Biaxial strain in the (100) plane and the minimum direct gap of Al3Ga3Sb4As2 (Cm): locating a target value

We want the minimum direct gap of Al3Ga3Sb4As2 (Cm) to be 0.457 eV, within 0.010 eV. The question is which biaxial strain in the (100) plane gives this. Calculations with MS2 in VASP 6.6.1 answer it. All structures were first relaxed. This was done with r2SCAN. Calculations are available only at -2.4, -1.6, -0.8 and 0 %.

The first run is at 0 %. It gives 0.716 eV. The first run used a setting at one end of the range, and its value is too high. Only settings on one side remain. The next run uses -0.8 %. It gives 0.645 eV. Fit a straight line to the last two points. The target falls at about -2.92 %. So the next run is at -2.4 %. It gives 0.455 eV. That is within the tolerance, and no further run is needed.